This search concerned the pressure needed for LaScO3 (P3m1) to reach a lattice parameter a of 3.62 Å, within 0.01 Å. The lattice parameter a was calculated with SevenNet-l3i5+D3(BJ), using SevenNet. Runs were possible at 0, 2, 4 and 8 GPa and at no intermediate or further settings.

A first run was made at 0 GPa and gave 3.67 Å. The result up to this point had been too high. As pressure usually shortens the lattice parameters, 2 GPa lay on the side that should correct this, and it gave 3.66 Å. A straight line through the last two runs reached the target at about 10.0 GPa. The nearest available setting was 8 GPa, which gave 3.62 Å. The result lay within the tolerance of the target, so the search for 3.62 Å was complete after three runs.